# Finding a match for a specified density among crystals of space group P6_3/mmc

To find a crystal among 11 crystals of space group P6_3/mmc whose density equals 14.966 g/cm³ within 0.500 g/cm³, we calculated the density candidate by candidate using PBE in the unnamed plane-wave code.

The table below gives the known mean atomic mass for every candidate.

\begin{tabular}{lr}
\hline
candidate & mean atomic mass (u) \\
\hline
W3Te & 169.78 \\
Si3O & 25.06 \\
Ir4Ru & 173.99 \\
Mg & 24.30 \\
RbAl2 & 46.48 \\
AlTlP & 87.45 \\
KF & 29.05 \\
RbH2 & 29.16 \\
ZrS3 & 46.85 \\
ScC3 & 20.25 \\
Sb2As2C & 81.08 \\
\hline
\end{tabular}

The choice of candidates was guided by earlier results for crystals of space group P6_3/mmc, in which a higher mean atomic mass mostly goes together with a higher density. We began with Si3O, for which the calculation yields 3.167 g/cm³. As the value lies below the target, the search continued with W3Te, which has a higher mean atomic mass of 169.78 u and gives 15.115 g/cm³. The crystal thus meets the target of 14.966 g/cm³ within the tolerance and is the one the search was aimed at.